Goal: among 11 crystals that contain rhodium, find one whose Fermi velocity is 3.1 ×10⁵ m/s within 0.1 ×10⁵ m/s. Calculations use PBEsol in GPAW 26.7.0, one crystal at a time. Geometries were taken from an earlier relaxation with PBE. Known values of the mean atomic mass for the candidates:

\begin{tabular}{lrr}
\hline
candidate & structure & mean atomic mass (u) \\
\hline
CuRh & R-3m & 83.2 \\
RhRu2 & CdI2 type & 101.7 \\
Al2CoRh & P4/mmm & 54.0 \\
CuRh & NiAs type & 83.2 \\
RhIr2 & CdI2 type & 162.5 \\
CoRh & R-3m & 80.9 \\
CoRhRu2 & P-6m2 & 91.0 \\
AlRhRu & I4mm & 77.0 \\
Co2NiRh & P3m1 & 69.9 \\
Ni2Rh & CdI2 type & 73.4 \\
Fe2PdRh & P4/mmm & 80.3 \\
\hline
\end{tabular}

Earlier results show a trend for crystals that contain rhodium. A higher mean atomic mass usually comes with a higher Fermi velocity. We choose candidates with this in mind. We calculate CoRh first and get 3.4 ×10⁵ m/s. Since the result is too high, the next candidate has a lower mean atomic mass: Ni2Rh, at 73.4 u, giving 2.7 ×10⁵ m/s. A straight line through the last two results puts the target at a mean atomic mass of about 77.7 u. Of the remaining crystals, AlRhRu comes nearest (77.0 u). It gives 2.5 ×10⁵ m/s. AlRhRu does not follow the rule of thumb and lands further off. The mean atomic mass is not the whole story. We go on. Since the result is too low, the next candidate has a higher mean atomic mass: Fe2PdRh, at 80.3 u, giving 3.1 ×10⁵ m/s. That matches 3.1 ×10⁵ m/s. The search ends after four runs.